Using PBEsol+D3(BJ) in GPAW 26.7.0, we calculate the minimum direct gap of 13 crystals that contain aluminium one after another until one reaches 1.571 eV within 0.100 eV.

We collect the volume per atom of the candidates, taken from earlier calculations, in the following table.

```
candidate          structure  volume per atom (Å³)
AlGa2As2P               Imm2                21.580
AlAuO2              P6_3/mmc                11.014
AlAs             zinc blende                22.360
AlP              zinc blende                20.056
Mg2AlAuTe4             I-42m                30.207
AlSb                wurtzite                28.205
AlGa2Sb3                P3m1                27.861
AlN                rock salt                 8.162
AlGa2As3               I-4m2                22.384
AlGa3AsP3                 Cm                20.652
LaAlO3      cubic perovskite                10.595
GaAl3N4                P-4m2                10.702
Al2Se2BrCl              Pmm2                21.292
```

The choice follows a trend from earlier results for crystals that contain aluminium: those with a larger volume per atom mostly show a smaller minimum direct gap.

A first calculation for LaAlO3 gives 3.526 eV. Being above the target, this points to a crystal with a larger volume per atom, and AlP, at 20.056 Å³, yields 3.321 eV. Since the result is too high, the next candidate has a larger volume per atom. For AlSb (28.205 Å³), we obtain 1.062 eV. The last two results place the target at a volume per atom of about 26.369 Å³ on a straight line. Nearest among the remaining crystals is AlGa2Sb3 (27.861 Å³), which gave 0.482 eV. The calculation for AlGa2Sb3 runs against the rule of thumb and moves away from the target, so factors besides volume per atom play a role. We continue. Being below the target, this points to a crystal with a smaller volume per atom, and AlGa2As3, at 22.384 Å³, yields 0.996 eV. This is too low, so we turn to a crystal with a smaller volume per atom: AlGa3AsP3, with 20.652 Å³, gives 1.503 eV. This crystal is the one sought, and the search ends.